## CuAu2 (P-3m1): adjusting biaxial strain in the (0001) plane to obtain a required Fermi velocity

The aim is to find the biaxial strain in the (0001) plane at which CuAu2 (P-3m1) attains a Fermi velocity of 11.268 ×10⁵ m/s (tolerance 0.010 ×10⁵ m/s). Calculations with PBE+D3(BJ) in CP2K are used to answer this. Calculations are available only at the following settings: -0.75, 0, +0.75 and +1.5 %.

The run at +1.5 % returns 11.116 ×10⁵ m/s.

An extreme setting was used for the first run, and the resulting value fell short of the target. The remaining settings all lie on one side of it. Of these, +0.75 % came next and gave 11.180 ×10⁵ m/s.

A straight line through the last two runs reaches the target at about −0.28 %. The nearest available setting, 0 %, gives 11.269 ×10⁵ m/s.

This meets the target within the tolerance. The search concludes after three runs.